Find the biaxial strain in the (010) plane for which the volume per atom of RuSbAs (Pmn2_1) equals 19.13 Å³, within 0.06 Å³. The calculations use PET-OMat-S and run in UPET. A calculation is possible at -2, -1, 0, +1 and +2 %, but at no other setting.

At 0 %, the first calculation gives 19.46 Å³. We have a value that is too high. It is known that stretching a crystal usually gives it more volume. This points to −2 % as the next setting. That run gives 18.88 Å³. A straight line through the last two runs reaches the target at about −1.1 %. The nearest setting available is −1 %. It gives 19.16 Å³. The target of 19.13 Å³ is reached within the tolerance. The search ends after three runs.